For YbMg2BiSb (P3m1), which strain along [0001] under uniaxial stress brings the band gap to 0.72 eV, within 0.01 eV? We calculate it with SCAN, using VASP 6.6.1. Any run has to use one of -2.25, -1.5, -0.75 and 0 %. Settings in between are not available.

Starting from 0 %, we obtain 0.79 eV. The first run used an end of the available range and gave a value above the target. Only settings on one side remain, so -1.5 % is run next. It gives 0.64 eV. Drawing a line through the last two points puts the target near -0.70 %. We take -0.75 %, the closest option, and get 0.72 eV. The result matches 0.72 eV within the tolerance, which ends the search after three runs.